Question: which of these 16 crystals that contain zinc reaches a Young's modulus of 214.6 GPa, within 8.0 GPa? I answer it by calculating candidates one by one with SevenNet-l3i5 in SevenNet 0.13.0.

From earlier calculations, the candidates have the following formation energies.

| candidate | structure | formation energy (eV/atom) |
|---|---|---|
| Zn3Ga2O6 | R3m | −1.60 |
| Zn13Cr | C2/m | −0.01 |
| MgZrZnRu | F-43m | −0.26 |
| Ba3ZnP2O | P4/mmm | −1.29 |
| ZnCd5SeS5 | P2 | −0.66 |
| ZnCuO2 | P-4m2 | −0.86 |
| Zn3AlGa2In3O12 | Cm | −1.77 |
| ErZnPb | half-Heusler | −0.34 |
| MgZn2Al2Si3N8 | Pm | −0.95 |
| ZnCdO2 | Pmc2_1 | −1.21 |
| Zn2GaAgS4 | Pmn2_1 | −0.65 |
| Mg2ZnAl2Si3N8 | Pm | −1.03 |
| ZnCdCu2O4 | P4/mmm | −0.68 |
| Zn2In2CdO6 | R3m | −1.36 |
| Zn2Hg2Te3S | Pmm2 | −0.32 |
| TiZn2SiO6 | P4/mmm | −1.83 |

Earlier results for crystals that contain zinc show that those with a higher formation energy mostly have a lower Young's modulus. I use this to choose the next candidate.

I begin with Zn2GaAgS4 and get a Young's modulus of 61.4 GPa. Too low. I move to a lower formation energy and choose TiZn2SiO6 (−1.83 eV/atom), which gives 214.1 GPa. That matches the target of 214.6 GPa within the tolerance, so I stop here.